# A worked search: matching a target effective electron mass among crystals that contain lead

Which of 12 crystals that contain lead has an effective electron mass of 0.130 mₑ, within 0.010 mₑ? We calculate the effective electron mass with revTPSS in VASP 6.6.1, one candidate at a time.

The table below lists the minimum direct gap of each candidate, taken from earlier calculations.

| candidate | structure | minimum direct gap (eV) |
|---|---|---|
| MgPbTeSe | P3m1 | 1.5 |
| PbZrO3 | cubic perovskite | 2.4 |
| CaMoPb2O6 | Fm-3m | 1.8 |
| SnPb4Te5 | I4/mmm | 0.5 |
| CdPb4Te4Se | R3m | 0.8 |
| GePbTeS | R3m | 0.5 |
| CdPbSeS | R3m | 1.0 |
| Ba2ZrPbO6 | Fm-3m | 2.3 |
| ZrSnPb2O6 | R3m | 2.9 |
| RbPbI2Br | Pmmm | 2.4 |
| Sr2PbO4 | I4/mmm | 1.8 |
| BaSn2PbO6 | Amm2 | 1.7 |

Earlier results for crystals that contain lead show that those with a larger minimum direct gap mostly have a larger effective electron mass. We can use this to guide our choice. To begin, we take RbPbI2Br, which gives 0.524 mₑ. Too high. The next candidate should have a smaller minimum direct gap, so we take SnPb4Te5, at 0.5 eV, and get 0.132 mₑ. This is within the tolerance of the target, so this crystal is the one we were looking for.